The aim is to find which of 10 crystals that contain chlorine has a minimum direct gap of 2.0 eV, to within 0.1 eV. The minimum direct gap is calculated with HSE06@PBE in GPAW 26.7.0, one candidate at a time. The geometries were taken from an earlier relaxation with PBE+D3(BJ). Each candidate is listed below together with its mean atomic mass, which is already known.

```
candidate          mean atomic mass (u)
ZrHfBr4Cl4 (P2)                      73
Zn2BrCl3 (P3m1)                      53
CaMgCd2Cl8 (P2/m)                    48
LiYNCl (R3m)                         36
BiSeCl (Pnma)                       108
Ga2Te2ICl (P2/m)                     93
TaInCl8 (P2)                         58
GaTeCl (Pnnm)                        78
ZnCdCl4 (P2/m)                       53
Re3S4Cl (P-1)                        90
```

Previous work on crystals that contain chlorine shows that a higher mean atomic mass usually goes with a smaller minimum direct gap. Within crystals that contain chlorine, this serves as a guide when choosing which candidate to calculate.

The first candidate is LiYNCl, with a minimum direct gap of 4.8 eV. The value is too high. A crystal with a higher mean atomic mass is taken next, Re3S4Cl (90 u), and gives 2.0 eV. The search therefore ends here, after two runs, with this crystal as the answer.